Which of 9 crystals that contain nitrogen has a minimum direct gap of 1.089 eV, within 0.200 eV? We calculate the minimum direct gap one candidate at a time with LDA in Quantum ESPRESSO.

The table lists the mean nearest-neighbour distance of each candidate from earlier calculations.

```
candidate     structure  mean nearest-neighbour distance (Å)
ScGaInN3           C2/m                                2.130
Sr2IN              R-3m                                2.793
PNO          I2_12_12_1                                1.572
Si2Ge3SnN8           Pm                                1.788
Al5BPN5            P3m1                                1.839
La2AsN             P3m1                                2.512
AlB2N3           P6_3mc                                1.588
BN          zinc blende                                1.551
Al3BN4            P-43m                                1.721
```

Earlier results for crystals that contain nitrogen show that a larger mean nearest-neighbour distance mostly goes with a smaller minimum direct gap. This guides the choice. First candidate: Al3BN4, with 3.322 eV. This is too high, so we pick a crystal with a larger mean nearest-neighbour distance: ScGaInN3, at 2.130 Å. It gives 1.890 eV. Since the result is too high, the next candidate has a larger mean nearest-neighbour distance: La2AsN, at 2.512 Å, giving 1.115 eV. That is the crystal we were after. The search ends.